Among 14 crystals that contain silicon, the aim was a minimum direct gap of 3.99 eV to within 0.30 eV. Each candidate was calculated in turn with PBE0@PBE in GPAW 26.7.0. Structural relaxation had been done separately, with r2SCAN. Below is the mean atomic mass of each candidate, which was known before the search.

```
candidate      structure  mean atomic mass (u)
ZrSi3Ge2N8            C2                    31
Si5Ge               Imm2                    36
SiGe         zinc blende                    50
Hf2SiSnO8          I-4m2                    53
Li2SiO3           Cmc2_1                    15
Si7GeC8               Cm                    23
SiGe5               Imm2                    65
KAlSiO4             P31c                    23
SiGe3O8               P2                    31
Si2Sn              I-4m2                    58
ZrSiO4          I4_1/amd                    31
Zr3SiO8             P2/m                    36
Sr2Si       antifluorite                    68
Si2GeO6             C222                    25
```

In earlier results for crystals that contain silicon, the minimum direct gap was mostly smaller when the mean atomic mass was higher. The candidates were chosen with this in mind.

1. The search began with Li2SiO3, at 8.30 eV.
2. This was too high, so the next candidate had a higher mean atomic mass: SiGe, at 50 u. It gave 3.14 eV.
3. This was too low, so the next candidate had a lower mean atomic mass: Si5Ge, at 36 u. It gave 2.28 eV.
4. Against the rule, the result for Si5Ge was further from the target. Factors other than the mean atomic mass played a part, and the search went on. To bring the value up, we picked Si2GeO6, with a lower mean atomic mass of 25 u, and obtained 7.48 eV.
5. Too high: the next choice was ZrSi3Ge2N8, whose mean atomic mass was higher at 31 u. The result was 4.05 eV.

That matched the target of 3.99 eV, so the search stopped after five runs.